The biaxial strain in the (0001) plane at which the Fermi velocity of TiCrCN (R3m) reaches 2.58 ×10⁵ m/s, within 0.02 ×10⁵ m/s, is sought here by calculations with optB88-vdW in SIESTA. The calculations were carried out on structures that had already been relaxed with PBEsol. The settings considered here are restricted to -3, -2, -1 and 0 %.

A first calculation at −2 % gives 2.19 ×10⁵ m/s.

As the value lies below the target and one run alone does not indicate the trend, 0 % is tried next, giving 2.57 ×10⁵ m/s. The target is thus reached within the tolerance, and the search was completed after two runs.